## Search among crystals that contain nitrogen for a crystal with a prescribed Debye temperature

The question addressed was which of 10 crystals that contain nitrogen attains a Debye temperature of 546.83 K, within 20.00 K. The Debye temperature was calculated successively for single candidates, using SevenNet-0+D3(BJ) with SevenNet.

The mean atomic mass was available for every candidate in advance and is tabulated below.

```
candidate  structure  mean atomic mass (u)
Al2InN3         Immm                 35.13
HfSiN2O           Cc                 50.12
Y6ScInN8        R-3m                 50.33
ScAl6InN8       R-3m                 27.11
Sc2InN3         Immm                 41.13
ZrSiN2O           Cc                 32.66
TiSiN2O           Cc                 23.99
AlIn2AsN2         Cm                 59.93
Sn3N4         P6_3/m                 58.88
Zr2N2O        I4/mmm                 45.29
```

Since, for crystals that contain nitrogen, a higher mean atomic mass has mostly been accompanied by a lower Debye temperature in earlier results, candidates are chosen with this in view.

A first calculation for AlIn2AsN2 gave 262.65 K.

The value falls short of the target. Accordingly, Sc2InN3, whose mean atomic mass is lower at 41.13 u, was calculated next and yielded 604.55 K.

Drawing a straight line through the previous two results pointed to a mean atomic mass of about 44.30 u. Among those left, Zr2N2O (45.29 u) was closest. Its result was 311.91 K.

The search was ended without a match. From the results obtained so far and the rule by which the search was guided, the mean atomic mass of the wanted crystal is expected to lie between 41.13 u and 45.29 u, but none of the untried candidates falls in that interval. The closest result was obtained for Sc2InN3, with 604.55 K.